## Solution: choosing among crystals that contain indium by mean nearest-neighbour distance

The task is to find, among 13 crystals that contain indium, a crystal whose mean nearest-neighbour distance is 2.96 Å to within 0.02 Å. The mean nearest-neighbour distance is computed with MACE-MPA-0 in MACE 0.3.16, one crystal after another.

For each candidate we already have the mean atomic mass, which is shown here.

<table>
<tr><th>candidate</th><th>mean atomic mass (u)</th></tr>
<tr><td>Na5InSe4 (P2_1/m)</td><td>54.6</td></tr>
<tr><td>InAg (P-3m1)</td><td>111.3</td></tr>
<tr><td>Al3InAs2P2 (Pmm2)</td><td>50.9</td></tr>
<tr><td>InS (Pnnm)</td><td>73.4</td></tr>
<tr><td>GaIn3As3N (Pmm2)</td><td>81.6</td></tr>
<tr><td>Al3InNi2 (Fmm2)</td><td>52.2</td></tr>
<tr><td>ScIn3O6 (R-3)</td><td>48.5</td></tr>
<tr><td>Cs4VInP4 (I222)</td><td>82.1</td></tr>
<tr><td>AlIn2Sb2P (Imm2)</td><td>88.5</td></tr>
<tr><td>Al2Ga2InSb5 (R3m)</td><td>91.7</td></tr>
<tr><td>In2SbAs (R-3m)</td><td>106.6</td></tr>
<tr><td>InCuSeS (I2_12_12_1)</td><td>72.3</td></tr>
<tr><td>Li2AlInTe4 (I-4)</td><td>83.3</td></tr>
</table>

For crystals that contain indium, earlier results suggest a simple rule: a higher mean atomic mass usually means a larger mean nearest-neighbour distance. We let this rule steer the search. Starting with AlIn2Sb2P, we find a mean nearest-neighbour distance of 2.64 Å. As the value falls short of the target, the next candidate is chosen with a higher mean atomic mass. This is In2SbAs (106.6 u), which yields 2.92 Å. A linear estimate from the last two points suggests a mean atomic mass near 109.2 u. The closest remaining candidate is InAg, at 111.3 u, which gives 2.95 Å. This crystal matches the target of 2.96 Å, and the search ends after three runs.